Among 9 crystals that contain cobalt, the one with a quasiparticle mass enhancement of 1.47, within 0.02, was sought. The quasiparticle mass enhancement was calculated for one candidate at a time at the PBEsol+DMFT level with w2dynamics. The atomic positions and cell parameters had been optimized with r2SCAN before these calculations were performed. The DMFT results are for the paramagnetic state at 600 K. Earlier calculations provide the maximum instantaneous d-shell moment for every candidate. These values are given below.

| candidate | structure | max. instantaneous moment of a d shell (μB) |
|---|---|---|
| AlCoGe | Imma | 1.33 |
| Al4Co2AgRu | I4/mmm | 1.38 |
| ZrCoBC | P4/nmm | 1.41 |
| Co3IrSi4 | R3 | 1.32 |
| TiNbCo4 | P4_122 | 1.77 |
| Co2B | I4/mcm | 1.49 |
| NbAl5Co4 | P4/mmm | 1.72 |
| AlCo2Si2 | P-3m1 | 1.28 |
| CoCu | CsCl type | 1.70 |

Candidates were selected with the help of earlier results for crystals that contain cobalt, which show that a larger maximum instantaneous d-shell moment mostly coincides with a larger quasiparticle mass enhancement.

1. For NbAl5Co4, the first candidate, the quasiparticle mass enhancement was calculated as 1.36.
2. As the value was too low, TiNbCo4 was taken next because of its larger maximum instantaneous d-shell moment of 1.77 μB. A value of 1.46 was obtained.

Agreement within the tolerance was thereby obtained, and the search among the crystals was ended after two runs.